**The maximum zone-centre phonon frequency without LO shift of crystals with the Heusler structure and the search for a target value**

Which of 11 crystals with the Heusler structure has a maximum zone-centre phonon frequency without LO shift of 217.8 cm⁻¹, within 10.0 cm⁻¹? To answer this, candidates are calculated one after another with r2SCAN in the unnamed code. The volume per atom of each candidate is known from earlier calculations and is listed in the table below.

```
candidate,volume per atom (Å³)
MnRu2Ge,13.278
Ta2HgMo,17.776
Al2CoCu,12.047
Ac2ZnSn,32.405
LiCo2Sn,12.684
Zn2AgAu,15.499
LiSc2Ir,17.309
Li2TiAl,14.693
ZnCd2Ag,18.248
TaAl2Ni,14.385
LiSc2Rh,17.516
```

The choice was guided by earlier results for crystals with the Heusler structure, among which those with a larger volume per atom mostly have a lower maximum zone-centre phonon frequency without LO shift. Starting with LiSc2Rh, the calculated maximum zone-centre phonon frequency without LO shift is 400.1 cm⁻¹. Since the value is too high, the next candidate is ZnCd2Ag, with a larger volume per atom of 18.248 Å³. Its result is 128.5 cm⁻¹. The value lies below the target. The next candidate, Ta2HgMo, has a smaller volume per atom of 17.776 Å³ and gives 196.8 cm⁻¹. The search ends here without a match. After three runs, the results and the search rule place the volume per atom of the wanted crystal between 17.516 Å³ and 17.776 Å³, but no remaining candidate falls in that interval. Ta2HgMo came closest at 196.8 cm⁻¹.